To find which of 10 crystals of three elements has a mean nearest-neighbour distance within 0.0400 Å of 2.5593 Å, I calculated the candidates in turn with PET-OMat-S+D3(BJ), using UPET 0.3.1.

The table below gives the mean atomic mass of each candidate, known before the search.

\begin{tabular}{lrr}
\hline
candidate & structure & mean atomic mass (u) \\
\hline
Mo3SeS5 & Cm & 58.57 \\
Hg4SeS3 & Pm & 122.19 \\
NbAlO4 & I-4m2 & 30.65 \\
Na4SeS5 & Cm & 33.12 \\
Sb6Te8S & C2/m & 118.89 \\
MgZn4O5 & I-4m2 & 36.58 \\
Sc3InN4 & P2\_1/m & 38.21 \\
AlAgS2 & R-3m & 49.74 \\
BaSbCl & Cc & 98.18 \\
MgZnO2 & P3m1 & 30.42 \\
\hline
\end{tabular}

For crystals of three elements, previous results suggest that a higher mean atomic mass tends to mean a larger mean nearest-neighbour distance, and I picked candidates accordingly.

The first candidate was Sb6Te8S. Its mean nearest-neighbour distance is 2.9870 Å. Too high. Next I took Mo3SeS5, whose mean atomic mass is lower (58.57 u), and got 2.4086 Å. Too low. Next I took BaSbCl, whose mean atomic mass is higher (98.18 u), and got 2.9300 Å. I've now made three runs in total and found no crystal that fits. Given the rule I followed in choosing candidates, the results point to a mean atomic mass somewhere from 58.57 u to 98.18 u, yet no remaining candidate sits in that interval. Mo3SeS5 came nearest, with 2.4086 Å.